Using rigid-ion Morse in LAMMPS, I searched for the strain along [110] under uniaxial stress at which the calculated volume per atom of Zr3GeO8 (I-42m) equals 11.033 Å³ to within 0.005 Å³. Calculations can be carried out only at the following settings: -2, -1, 0, +1 and +2 %.

My first run used 0 % and gave a value of 11.078 Å³. The value obtained so far was too high. Since stretching a crystal usually gives it more volume, I chose −2 % as the next setting, which gave 11.034 Å³. The result agrees with the target within the tolerance, and the search was complete after two runs.